We sought the pressure at which the lattice parameter a of MgPbSeS (Pm) reaches 4.1045 Å, within 0.0060 Å, using rev-vdW-DF2 calculations in VASP 6.6.1. The calculations are limited to 0, 1, 2 and 4 GPa.

The first run, at 0 GPa, gave 4.1475 Å. So far the result is too high. It is known that pressure usually shortens the lattice parameters. The search therefore moves to 1 GPa. There the value is 4.1070 Å. This meets the tolerance. In total, the search required two runs.